The target is a mean nearest-neighbour distance of 2.6295 Å (within 0.0004 Å) for MnCdTeSe (R3m). Calculations with PET-OMat-S+D3(BJ) in UPET locate the required strain along [0001] under uniaxial stress. The accessible settings are limited to -1, 0, +1 and +2 %.

At 0 %, the initial calculation yields 2.6269 Å. Physical reasoning sets the next step: stretching a crystal usually moves its atoms apart. As the value is too low, the search continues at +1 % and obtains 2.6296 Å. Agreement with the target of 2.6295 Å is within the tolerance, which concludes the search after two runs. By interpolation, a value of exactly 2.6295 Å lies at about +0.96 %.